## Adjustment of the minimum direct gap of Ba2H3NO6 (P-62m) by biaxial strain in the (0001) plane

At which biaxial strain in the (0001) plane does the minimum direct gap of Ba2H3NO6 (P-62m) come to 2.667 eV, to within 0.020 eV? Calculations with WC in SIESTA 5.4.2 are used to answer this. Calculations are available only at the following settings: 0, +1.2, +2.4 and +3.6 %.

The first run, at 0 %, gives 2.422 eV.

At the extreme setting used first, the value was too low. This leaves only the settings on one side to be tried. The run at +1.2 % gives 2.534 eV.

The straight line defined by the last two runs meets the target at approximately +2.6 %. The next run is therefore made at +2.4 %, the nearest available setting, giving 2.653 eV.

The result is within the tolerance, so no further run is needed. In total, three runs were made.